For TiRh (P4/mmm), the aim is to locate the biaxial strain in the (001) plane at which the Fermi velocity equals 3.44 ×10⁵ m/s within 0.02 ×10⁵ m/s. The runs below were done with PBEsol in FLEUR MaX-R8.1. Structural relaxation was done separately, with r2SCAN, prior to the calculations reported here. Calculations for this entry are available only at -2, -1, 0, +1 and +2 %.

The first run, at -2 %, gives 3.76 ×10⁵ m/s. Too high at the extreme setting, so the next run moves inward. At -1 % the result is 3.65 ×10⁵ m/s. By a linear estimate from the last two runs, the target should lie near +0.9 %. Using the closest available setting, +1 %, gives 3.47 ×10⁵ m/s. Still short of the target after a step in the right direction, the next run goes on to +2 % and gives 3.43 ×10⁵ m/s. With this the result falls inside the tolerance, so no further runs are needed. An interpolation between the runs places the exact value of 3.44 ×10⁵ m/s at roughly +1.75 %.